This section looks for an elastic constant C12 of 51.23 GPa, within 4.00 GPa, among 10 crystals of three elements. We compute the elastic constant C12 of each candidate separately, with PBEsol in SIESTA 5.4.2.

Earlier calculations provide the volume per atom for each candidate, as listed in the table.

```
candidate                  volume per atom (Å³)
La3ZrO (Pm-3m)                            25.25
AlGa2Sb3 (I-4m2)                          29.27
Al2NiRu (P4/mmm)                          12.62
TiAlCu (P3m1)                             14.42
ZnNi2Pb (Heusler)                         14.23
Ga2SiSe (I-42d)                           23.49
InNi2Cu (P4/mmm)                          12.91
MgSnS2 (P4/mmm)                           21.23
BaNbO3 (cubic perovskite)                 13.61
LaMg2Ag (Heusler)                         22.94
```

In earlier results for crystals of three elements, the volume per atom and the elastic constant C12 mostly move in opposite directions. A larger volume per atom thus points to a lower elastic constant C12. This guides the choice. For TiAlCu, the first candidate, the elastic constant C12 is 103.09 GPa. Too high. The next candidate should have a larger volume per atom. MgSnS2, at 21.23 Å³, gives 64.26 GPa. A linear estimate from the last two results points to a volume per atom near 23.52 Å³. The closest remaining candidate is Ga2SiSe (23.49 Å³). Its result is 47.74 GPa. The crystal matches the target within the tolerance. The search ends.